What share of Bi replaced by Sb brings the volume per atom of ZrCoBi (half-Heusler) to 19.502 Å³? We accept anything within 0.060 Å³ and find it with PBE calculations in VASP 6.6.1. The list of possible settings is short: 0, 25, 50, 75 and 100 %. Nothing outside that list can be run.

A first run at 25 % gives 19.775 Å³. The value is above the target, and one point doesn't show us the direction. A second run at 0 % gives 20.085 Å³. A straight line through the last two runs reaches the target at about 47 %. The nearest setting we can use is 50 %, and it gives 19.472 Å³. That is within the tolerance, and the search stops after three runs.

Every run mentioned so far appears in the table below, earliest first.

```
share replaced (%)  volume per atom (Å³)
25                                19.775
0                                 20.085
50                                19.472
```